## Screening crystals of space group P-3m1 for a prescribed longitudinal speed of sound

Which of the 12 crystals of space group P-3m1 has a longitudinal speed of sound of 6.524 km/s? A result within 0.100 km/s is accepted, and the longitudinal speed of sound is obtained for each candidate separately from PBEsol calculations in the unnamed code. For each candidate, the volume per atom has been calculated previously. These values are collected in the table.

```
candidate   volume per atom (Å³)
SrPbO2                     16.87
AlGa2InO6                  10.68
Ce2GdO3                    14.60
CuIr                       13.02
CrMo3N4                     9.37
NbAl2Ru3                   13.98
Ba3TiSn2O9                 13.49
CdAg2Au                    17.39
Lu3Sb2S                    24.06
BaSrO2                     18.17
In3Rh2                     18.87
LaLuAl2O6                  12.29
```

Among crystals of space group P-3m1, a larger volume per atom has mostly been found to go with a lower longitudinal speed of sound. The choice of candidates is guided accordingly. A first calculation is made for Lu3Sb2S, giving 3.886 km/s. Since the result falls short of the target, the next candidate should have a smaller volume per atom. CdAg2Au is chosen (17.39 Å³), and 3.535 km/s is obtained. Against expectation, CdAg2Au has taken the search further from the target. Thus the volume per atom alone does not decide the outcome, and further candidates must be tried. A value below the target calls for a crystal with a smaller volume per atom. The choice falls on CrMo3N4 (9.37 Å³), which yields 8.872 km/s. The linear estimate from the last two results is a volume per atom of about 12.90 Å³. Since CuIr, at 13.02 Å³, is the closest candidate remaining, it is calculated next, giving 4.956 km/s. From a linear estimate based on the last two results, the target should be met at a volume per atom near 11.56 Å³. The closest candidate left is LaLuAl2O6, with 12.29 Å³, for which 6.457 km/s is obtained. Since the target of 6.524 km/s is met within the tolerance, this crystal is taken as the answer.